This search looks for the shear strain between [100] and [001] that brings the mean nearest-neighbour distance of NiW (P4/mmm) to 2.617 Å within 0.002 Å, using SevenNet 0.13.0 with SevenNet-l3i5. The set of settings that can be run is fixed to 0, +1.2, +2.4 and +3.6 %.

Running at 0 % first, we obtain 2.651 Å. With the first run at the end of the range already too high, every remaining candidate lies on one side. The workflow picks +1.2 % and obtains 2.639 Å. A straight line through the last two runs reaches the target at about +3.4 %. The nearest available setting is +3.6 %, which gives 2.617 Å. That is close enough to 2.617 Å, and the search ends after three runs.